**Finding the shear strain between [010] and [100] that gave Ag2PdSn (P2_1/m) a set mean nearest-neighbour distance**

The question was at which shear strain between [010] and [100] the mean nearest-neighbour distance of Ag2PdSn (P2_1/m) came to 2.8113 Å, within 0.0009 Å. This was answered by r2SCAN calculations in VASP 6.6.1. Only the settings 0, +1.5, +3 and +4.5 % were available for runs.

The series began at 0 %, with a result of 2.8140 Å. The result of the first run, made at an end of the range of settings, was too high. That left only the settings on one side. +3 % was tried next and gave 2.8046 Å. A straight line through the last two runs reached the target at about +0.9 %. The nearest available setting was +1.5 %, which gave 2.8095 Å. No setting met the target of 2.8113 Å. The neighbouring settings 0 % and +1.5 % bracketed it, but neither result was within the tolerance. The closest was +1.5 %, with 2.8095 Å. A straight line between the two results reached the target at about +0.9 %.